The task is to find the pressure that brings the change in volume per atom of Ta2Si (I4/mcm) to −1.73 % within 0.20 %. I use PBEsol in the unnamed plane-wave code for each run. Runs are only possible at 4, 8, 12 and 16 GPa.

Starting at 8 GPa, I get −3.23 %.

Since the result is too low and a single run shows no direction, I add a run at 16 GPa. It yields −6.01 %.

I draw a straight line through the last two results. It meets the target near 3.7 GPa, so I run at 4 GPa, the closest setting, and get −1.68 %.

That is close enough to the target of −1.73 %, and I stop.